For AlGa2InO6 (R3), we ask which strain along [0001] under uniaxial stress gives a density of 5.99 g/cm³, with a tolerance of 0.01 g/cm³, and answer it with PBE runs in Quantum ESPRESSO 7.5. Runs can be performed at -2, -1, 0, +1 and +2 %, but not at any intermediate setting.

Our first run is at 0 % and gives 6.02 g/cm³. The value we have is too high, and stretching a crystal usually lowers its density. This places the next run at +1 %, which returns 5.99 g/cm³. This is within the tolerance, so the search ends here after two runs.